Goal of this workflow: among 9 crystals that contain nitrogen, find one whose minimum direct gap is within 0.060 eV of 0.904 eV. The candidates are calculated one at a time in GPAW 26.7.0 at the SCAN level. We started from structures that had been relaxed with PBEsol. Each candidate's mean atomic mass is available from the outset and is listed below.

```
candidate,mean atomic mass (u)
ZnSiN2 (P3m1),30.4
ScAl2InN4 (Pm),33.7
GaIn2N3 (P3m1),56.9
Ca2HN (R-3m),23.8
Y2GaN3 (P3m1),48.3
Sc2GaN3 (P-3m1),33.6
MgSiN2 (R3m),20.1
ScGaInN3 (P3m1),45.3
Ga2InN3 (Cmc2_1),49.4
```

Among crystals that contain nitrogen, a higher mean atomic mass has mostly gone with a smaller minimum direct gap in earlier results, and the search uses this to choose candidates.

First up is GaIn2N3. The calculation gives a minimum direct gap of 0.227 eV.

Too low, so we pick a candidate with a lower mean atomic mass. ScGaInN3 has 45.3 u and gives 2.224 eV.

From the last two results, a linear estimate gives a mean atomic mass of about 53.0 u. Ga2InN3 (Cmc2_1), at 49.4 u, is the closest remaining candidate, and the calculation gives 1.430 eV.

Summary of the search: the results so far, together with the rule that steered it, place the wanted mean atomic mass between 49.4 u and 56.9 u. None of the candidates left untried falls within those bounds, so the search ends with no match. The closest value came from Ga2InN3 (Cmc2_1), at 1.430 eV.